## Locating the biaxial strain in the (0001) plane at which Zr4HfCN4 (R3m) reached the desired in-plane stress

We sought the biaxial strain in the (0001) plane at which Zr4HfCN4 (R3m) had an in-plane stress of -12.593 GPa, within 1.000 GPa, and answered the question with PET-MAD-S 1.6 in UPET 0.3.1. Calculations could be performed at -3, -1.5, +1.5 and +3 %, and at these settings alone.

The first run, at +3 %, gave 11.735 GPa.

The current result was too high. As more stretching needs more tensile stress, the setting was moved to -1.5 %, where the value came out at -6.205 GPa.

A linear estimate from the last two runs placed the target near -3.1 %. The run was made at the nearest available setting, -3 %, and gave -12.929 GPa.

It fell within the tolerance, so the search stopped at this point.